Pressure needed to reach a target mean nearest-neighbour distance in GaCuO2 (R-3m)

We look for the pressure at which the mean nearest-neighbour distance of GaCuO2 (R-3m) equals 1.8418 Å, allowing a tolerance of 0.0020 Å. The answer comes from calculations with PET-OMAD-S in UPET. The data set covers the settings 0, 5, 10, 15 and 20 GPa and no others.

The first run, at 0 GPa, gives 1.8791 Å. The value so far is too high. Since pressure usually brings the atoms closer together, the next setting to try is 5 GPa, which gives 1.8646 Å.

The last two results, joined by a straight line, reach the target at about 12.9 GPa. Taking the nearest available setting, 15 GPa, gives 1.8404 Å. With 1.8404 Å at 15 GPa, the target is met, and we stop after three runs.